The task is to find, among 11 films with (110) faces that contain nickel, one whose maximum atomic spin moment equals 1.77 μB to within 0.10 μB. Candidates are calculated one after another with PBEsol, using VASP.

Earlier calculations provide the density of states near the Fermi level of each candidate, as listed below.

```
candidate       crystal structure    film  DOS within 0.2 eV of the Fermi level (states/eV per atom)
CoNiB(110)                   Fmmm   5.3 Å                                                        1.0
Fe3Ni(110)                  Fm-3m   4.0 Å                                                        1.0
MnNi2Sn(110)              Heusler   8.4 Å                                                        0.6
NiAg(110)               CsCl type  12.7 Å                                                        1.4
MnNi(110)               CsCl type  16.3 Å                                                        0.7
CoNiRu2(110)                 Pmmm   6.3 Å                                                        1.3
Co2Ni(110)                 I4/mmm   3.4 Å                                                        1.4
MnFeNiPd(110)                P4mm   7.6 Å                                                        0.8
CoNiCu(110)                  I4mm   5.2 Å                                                        1.2
FeCo2Ni(110)               P4/mmm   6.9 Å                                                        1.2
Fe3CoNiPt(110)               P4mm   3.7 Å                                                        0.9
```

Among films with (110) faces that contain nickel, previous calculations indicate that a higher density of states near the Fermi level usually goes with a smaller maximum atomic spin moment. This trend informs which candidate to examine next. The search starts with Fe3Ni(110), which gives 2.78 μB. The last result lies above the target, which points to a crystal with a higher density of states near the Fermi level. CoNiCu(110), at 1.2 states/eV per atom, produces 1.86 μB. This is the crystal the search was meant to find, and it took two runs to reach it.